Share of Si replaced by Ge as a means to set the density of SiO2 (P1)

At which share of Si replaced by Ge does the density of SiO2 (P1) come to 2.977 g/cm³, within 0.050 g/cm³? This is answered with PBEsol in the unnamed code. Runs are available only at 0, 25, 50, 75 and 100 %.

At 75 %, the first run gives 2.696 g/cm³. The value is too low. The direction is not yet known. A second run at 50 % gives 2.529 g/cm³. The value moved away from the target. So the next run is at 100 %, on the other side. It gives 2.963 g/cm³. At 100 %, the value is 2.963 g/cm³. This meets the target.

All runs described above are collected in the following table. They appear in the order of calculation.

| share replaced (%) | density (g/cm³) |
|---|---|
| 75 | 2.696 |
| 50 | 2.529 |
| 100 | 2.963 |